In this example, the share of Ga replaced by Al is sought at which the lattice parameter a of Ga2InN3 (Cm) reaches 11.9236 Å, within 0.0200 Å. The question is answered by calculations with PET-OMat-S+D3(BJ) in UPET. The choice of settings is limited, since a run can be set up only at 0, 25, 50, 75 and 100 %.

A value of 12.1013 Å is found in the first run, which is made at 25 %. The result is too high, but with only one run it is not known which way the setting should be changed. A second run is therefore made at 50 %, and 12.0271 Å is obtained. By a linear estimate through the last two points, about 85 % would be needed. The run is therefore made at 75 %, the nearest available setting, and gives 11.9369 Å. The result is close enough to the target, 11.9236 Å, and no further runs are needed. In total, three runs were made.